### A target band gap among crystals of three elements

Which of the 11 crystals of three elements has a band gap of 1.363 eV, within 0.200 eV? We calculate the band gap of one candidate after another with SCAN in VASP. All structures had been relaxed with HSE06 before the properties were calculated with a different method.

The mean atomic mass is already known for every candidate and is listed below:

```
candidate,structure,mean atomic mass (u)
V2CuO6,P-1,29.05
AgGaS2,I-42d,60.43
HfSiO4,F-43m,45.10
Ba2HfSe4,I4/mmm,109.86
CsPbBr3,cubic perovskite,115.96
GaCuO2,R-3m,41.32
Ga4SbAs3,Pm,78.18
MgGeO3,R-3,28.99
TaZn2N3,Cmc2_1,58.96
Mg2PN3,Cmc2_1,20.27
TiSiO4,F-43m,23.32
```

Earlier results for crystals of three elements show that those with a higher mean atomic mass mostly have a smaller band gap, and we use this to guide the choice of the next candidate.

1. Beginning with Ga4SbAs3, we find a band gap of 0.000 eV.
2. The result is too low, so we pick TaZn2N3, which has a lower mean atomic mass of 58.96 u. Its calculation gives 2.707 eV.
3. A linear estimate based on the last two results gives a mean atomic mass of about 68.50 u, and AgGaS2, with 60.43 u, is closest among the remaining candidates. Its result is 1.450 eV.

We have therefore found the crystal in question and can stop here.